For CdPbTe2 (R-3m), the biaxial strain in the (0001) plane was sought at which the mean nearest-neighbour distance equals 3.115 Å, within 0.001 Å. The answer was obtained from PBE calculations in GPAW. The settings at which runs are possible are limited to -0.5, 0, +0.5 and +1 %.

The first run, at +0.5 %, gave 3.127 Å. It is known that stretching a crystal usually moves its atoms apart. With the current value too high, the search was therefore moved to 0 %, where 3.121 Å was found.

A straight line through the last two results gives about -0.50 % for the target. The nearest available setting is -0.5 %, which gave 3.115 Å. The target is met at -0.5 %, where 3.115 Å was obtained. Three runs were needed in all.